Runs with PBEsol in GPAW were made to find the biaxial strain in the (11-20) plane at which Zn (hcp) had a Fermi velocity of 13.55 ×10⁵ m/s, within 0.04 ×10⁵ m/s. Only the settings 0, +0.75, +1.5 and +2.25 % were available for the runs.

The search began at +1.5 %, which gave 14.01 ×10⁵ m/s. Being too high, the first result alone did not indicate which way to move. A second run at +0.75 % gave 14.31 ×10⁵ m/s. A straight line through the last two runs reached the target at about +2.65 %. The nearest setting available was +2.25 %, which gave 13.57 ×10⁵ m/s. This was within the tolerance of the target, and the search ended after three runs.